Sought: which of 9 films with (10-10) faces has an electron affinity of 3.98 eV, within 0.03 eV. The electron affinity is calculated with r2SCAN in GPAW, one candidate at a time. Earlier calculations give the following values of band gap for the candidates.

```
candidate,crystal structure,film,band gap (eV)
AlAs(10-10),wurtzite,7.0 Å,2.0
CsICl2(10-10),R-3m,7.2 Å,2.5
GaAs(10-10),wurtzite,6.9 Å,1.5
LiAgCl2(10-10),R-3m,5.4 Å,2.9
GaSb(10-10),wurtzite,7.5 Å,0.8
BP(10-10),wurtzite,13.8 Å,0.7
AlN(10-10),wurtzite,16.2 Å,3.3
Ge(10-10),P6_3/mmc,"6.9 Å, H-capped",1.2
Ga6SbAs5(10-10),P31m,12.1 Å,1.3
```

The choice was guided by earlier results for films with (10-10) faces: where the band gap is larger, the electron affinity is mostly smaller.

Ge(10-10) is calculated first. Its electron affinity comes out as 3.38 eV. To bring the result up, BP(10-10) is calculated next, with a smaller band gap of 0.7 eV. It gives 4.43 eV. A linear estimate from the last two results places the target near a band gap of 0.9 eV. The closest remaining candidate, GaSb(10-10) at 0.8 eV, gives 4.00 eV. The target of 3.98 eV is met by this crystal. The search is complete after three runs.